Calculations with G0W0@PBE in ABINIT 10.8.3 are used to find the biaxial strain in the (001) plane at which SiO2 (rutile) has a band gap of 7.608 eV, within 0.020 eV. Structural relaxation had been carried out separately, with PBEsol, prior to these calculations. No settings other than -0.8, 0, +0.8 and +1.6 % can be used for runs.

At 0 %, a value of 7.903 eV is obtained in the first run. The value exceeds the target. Since the direction is not known from a single run, a second run is made at +0.8 %, giving 7.755 eV. A linear estimate from the last two runs places the target at about +1.59 %. The run is made at +1.6 %, the nearest available setting, and gives 7.609 eV. The tolerance is met, and the search is concluded after three runs.